Among 12 crystals that contain cobalt, one with a density of 3.36 g/cm³, within 0.20 g/cm³, is sought. Each candidate gets its own PBE calculation in Quantum ESPRESSO 7.5. Known mean atomic mass of each candidate:

| candidate | mean atomic mass (u) |
|---|---|
| FeCo3 (Pmm2) | 58 |
| La2CoO4 (I4/mmm) | 57 |
| YHfCoNi (Pmc2_1) | 96 |
| Li2VCo3O8 (R-3m) | 26 |
| LiCoF4 (P2_1/c) | 24 |
| FeCo2 (P-3m1) | 58 |
| V2MnCoSb2 (R3m) | 77 |
| CoPb2TeO6 (Fm-3m) | 70 |
| ZnCo3C (Pm-3m) | 51 |
| CoRuSi4 (P4/mmm) | 45 |
| YCoCuP2 (I-4m2) | 55 |
| CoIr2Si6 (I4/mmm) | 68 |

Among crystals that contain cobalt, a higher mean atomic mass has mostly gone with a higher density in earlier results, so that guides which candidate to try. The first candidate is ZnCo3C. Its density comes out as 8.16 g/cm³. The value lies above the target. A lower mean atomic mass is called for, and Li2VCo3O8, at 26 u, gives 4.69 g/cm³. Since the value is too high, LiCoF4 is tried next for its lower mean atomic mass of 24 u. It gives 3.49 g/cm³. That matches the target of 3.36 g/cm³ within the tolerance. Search done after three runs.